For SrTe (rock salt), the volume per atom should reach 37.80 Å³, give or take 0.02 Å³. The setting varied is the strain along [111] under uniaxial stress, and each run uses r2SCAN in GPAW 26.7.0. Runs are available only at the following settings: -1, 0, +1 and +2 %.

The first calculation is done at 0 % and comes out at 37.64 Å³. The value so far is too low. Since stretching a crystal usually gives it more volume, the next setting to try is +1 %, and it gives 37.79 Å³. That is within the tolerance of the target, so the search ends after two runs in total.